The question is which of 8 crystals of three elements has an effective hole mass of 0.453 mₑ to within 0.030 mₑ. The effective hole mass is obtained candidate by candidate from optB88-vdW calculations in CP2K 2026.2. The calculations use crystal structures that had already been relaxed with another method, r2SCAN.

We begin from the band gaps obtained in earlier calculations, shown for each candidate in the table that follows.

| candidate | band gap (eV) |
|---|---|
| AlGa4P5 (R3m) | 1.7 |
| AlGa4As5 (R3m) | 0.5 |
| K3AuSi4 (Pmmn) | 0.8 |
| Sc2GeS4 (I-4m2) | 0.6 |
| K3Sb2Cl9 (P321) | 2.4 |
| Al3In2P5 (R3m) | 1.2 |
| HfSnO4 (P-42_1m) | 2.8 |
| BaCu2O2 (I4_1/amd) | 1.3 |

Earlier results for crystals of three elements show that those with a larger band gap mostly have a larger effective hole mass, and we use this to guide the choice of the next candidate.

The first candidate is HfSnO4, whose effective hole mass comes out at 1.780 mₑ. Since the result is above the target, we turn to a crystal with a smaller band gap, namely K3AuSi4 (0.8 eV). It gives 0.698 mₑ. That is too high, so the next candidate should have a smaller band gap: AlGa4As5, with 0.5 eV, which gives 0.095 mₑ. Taking the last two results as points on a straight line places the target at a band gap near 0.7 eV. With 0.6 eV, Sc2GeS4 is the nearest remaining candidate. It gives 0.312 mₑ. After four runs, the search stops without finding the crystal it was meant to find. The rule behind the search and the values obtained so far place the wanted band gap between 0.6 eV and 0.8 eV, but no remaining candidate has a band gap in that range. Of the crystals computed, Sc2GeS4 came closest, with 0.312 mₑ.